Objective: find the pressure at which the mean nearest-neighbour distance of LaH2 (fluorite) reaches 2.38 Å, within 0.01 Å. Method: LDA calculations in VASP. The accessible settings are limited to 0, 2.5, 5 and 10 GPa.

The first run, at 0 GPa, gives 2.41 Å. Pressure usually brings the atoms closer together. With the value too high, this points to 2.5 GPa as the next setting. Result: 2.38 Å. This is within tolerance of the target, and the search ends.